### Targeting a prescribed minimum optical phonon frequency of C (single layer) via the biaxial strain in its plane

The target is a minimum optical phonon frequency of 814 cm⁻¹ ± 1 cm⁻¹ for C (single layer). The biaxial strain in its plane is varied and each setting is evaluated with LCBOP in LAMMPS. Calculations are available only at the following settings: -1.6, -0.8, 0, +0.8 and +1.6 %.

The first setting, 0 %, yields 821 cm⁻¹. This is above the target. A second run at −0.8 % establishes the direction and gives 814 cm⁻¹. This agrees with the target within the tolerance. The search ends after two runs.